# Picking one of the crystals that contain germanium by its formation energy

We search 9 crystals that contain germanium for a formation energy of -0.478 eV/atom, allowing 0.020 eV/atom either way. One candidate at a time, the formation energy is calculated with PBEsol in GPAW 26.7.0. Earlier calculations give us a starting point: the volume per atom of each candidate, shown in the table below.

| candidate | volume per atom (Å³) |
|---|---|
| LiFe6SiGe3 (R3m) | 12.143 |
| Co2GeSeS2 (P2_1) | 14.037 |
| VAlGe2 (R3m) | 18.066 |
| Pt2SiGe (P4/mmm) | 15.220 |
| WSiGe (P4/nmm) | 14.176 |
| Pd3Pt2Si3Ge2 (P3m1) | 16.647 |
| PtGe3Te2Se2 (C2/m) | 21.864 |
| Si5GeSnC (Cm) | 18.933 |
| Si5Ge4SnC2 (Pm) | 17.650 |

Earlier results for crystals that contain germanium show that those with a larger volume per atom mostly have a higher formation energy as well. We use this to guide the choice among the candidates.

Starting with Pt2SiGe, we find a formation energy of -0.283 eV/atom.

We are too high, which points to a crystal with a smaller volume per atom. With 14.037 Å³, Co2GeSeS2 fits, and it gives -0.492 eV/atom.

This is the crystal that meets the target, found after two runs.